Suppose we need the mean nearest-neighbour distance of NbWCN (P3m1) to be 2.084 Å, within 0.002 Å. We find the thickness of a film with (11-20) faces that achieves this by calculating with r2SCAN in the unnamed code at one setting after another. The available settings are 4.4, 5.8, 7.3 and 8.7 Å. Any answer therefore has to be one of these values.

A first run at 4.4 Å returns 2.076 Å. We started at the edge of the range of settings. That result was too low, which left only the settings on one side as candidates. Of these, 5.8 Å came next, with a result of 2.084 Å. That is close enough to the target of 2.084 Å, and no further runs were needed. In total the search took two runs.